For SrTiO3 (cubic perovskite), the strain along [110] under uniaxial stress was sought at which the uniaxial stress equalled 3.54 GPa to within 0.70 GPa. The runs used PBEsol in VASP. Calculations could be carried out only at -2.4, -1.2, +1.2 and +2.4 %.

A first calculation was made at −2.4 %. The result was −7.22 GPa. The run left the value too low. As more stretching needs more tensile stress, the setting was moved to −1.2 %, and the result was −3.52 GPa. A straight line through the last two runs reached the target at about +1.1 %. The nearest setting available was +1.2 %, which gave 3.38 GPa. This met the tolerance, and no further runs were needed. In total, three runs were made.